The task was to determine the biaxial strain in the (0001) plane that brings the volume per atom of FeGe (P6/mmm) to 15.09 Å³ within 0.03 Å³. I used PBE in Quantum ESPRESSO 7.5 for this. Runs are possible only at the following settings: 0, +1, +2 and +3 %.

The starting point was 0 %, where the result was 14.38 Å³. With the result too low, I relied on the fact that stretching a crystal usually gives it more volume. That points towards +2 %, which gave 14.81 Å³.

The last two runs, joined by a straight line, suggest about +3.3 %. At +3 %, the nearest setting available, the result was 15.08 Å³. As this is within the tolerance, no further runs were needed. The search took three runs in total.